Matching a target work function within films that contain bismuth

The study searches 13 films that contain bismuth for one with a work function of 3.70 eV, within 0.06 eV. We compute the work function for one candidate after another, using PBEsol in SIESTA 5.4.2. The following table collects the mean nearest-neighbour distance of the candidates, taken from earlier calculations.

```
candidate         crystal structure                     film  mean nearest-neighbour distance (Å)
PdBi2(110)                     C2/m                    8.2 Å                                2.786
YNiBi(110)             half-Heusler                   11.3 Å                                2.681
LiBi2(010)                     Cmcm                   15.3 Å                                3.155
PtBi(10-10)               NiAs type                    3.8 Å                                2.776
Ca3Cd15Bi2(111)                   –  13 Å, Bi at the surface                                3.085
K2Sn2BiAs(10-10)                  –   7 Å, Bi at the surface                                2.951
Ni4Au2SnBi(110)                   –   9 Å, Bi at the surface                                2.586
Al3Cu5Bi2(110)                    –  10 Å, Bi at the surface                                2.566
NaYBi(100)                   I4/mmm                    7.2 Å                                3.141
ScBi(001)                 rock salt                   14.9 Å                                2.935
NaBi(110)                    P4/mmm                    9.6 Å                                3.273
LaFe2BiP(101)                     –   7 Å, Bi at the surface                                2.432
KMg3Hg2Bi3(100)                   –   7 Å, Hg at the surface                                3.045
```

The choice follows a trend in earlier results for films that contain bismuth: a larger mean nearest-neighbour distance usually comes with a smaller work function. NaBi(110) comes first and gives 2.78 eV. The result falls short of the target. We therefore pick ScBi(001), whose mean nearest-neighbour distance is smaller at 2.935 Å, and obtain 4.05 eV. A linear estimate from the last two results suggests a mean nearest-neighbour distance of about 3.028 Å. Among those left, KMg3Hg2Bi3(100) is closest with 3.045 Å. Its result is 3.97 eV. The result exceeds the target. We therefore pick LiBi2(010), whose mean nearest-neighbour distance is larger at 3.155 Å, and obtain 3.70 eV. With this result the search finds its crystal and stops after four runs.